The task is to find, among 8 crystals of space group P4/mmm that contain indium, a crystal whose elastic constant C44 is 10.2 GPa within 2.0 GPa. The calculations use PBE in the unnamed plane-wave code. They are done one candidate at a time. For each candidate, earlier calculations provide the mean nearest-neighbour distance. These values are collected below.

\begin{tabular}{lr}
\hline
candidate & mean nearest-neighbour distance (Å) \\
\hline
AlInPt5 & 2.62 \\
GaInS2 & 2.73 \\
MgIn3 & 3.23 \\
ScInN2 & 2.30 \\
InFe2Co & 2.63 \\
TiIn2MoO6 & 2.12 \\
InPt5Pb & 2.84 \\
InNi2Ag & 2.71 \\
\hline
\end{tabular}

We know something from earlier results. In crystals of space group P4/mmm that contain indium, the elastic constant C44 is mostly lower when the mean nearest-neighbour distance is larger. The search uses this.

1. First candidate: TiIn2MoO6, with an elastic constant C44 of 63.6 GPa.
2. We are above the target. We pick a crystal with a larger mean nearest-neighbour distance. That is InFe2Co, with 2.63 Å, and it gives 80.7 GPa.
3. This goes against the rule of thumb: InFe2Co lies further from the target. The mean nearest-neighbour distance alone does not decide the outcome. We go on. We are above the target. We pick a crystal with a larger mean nearest-neighbour distance. That is MgIn3, with 3.23 Å, and it gives 10.1 GPa.

This crystal is the one sought. The search took three runs.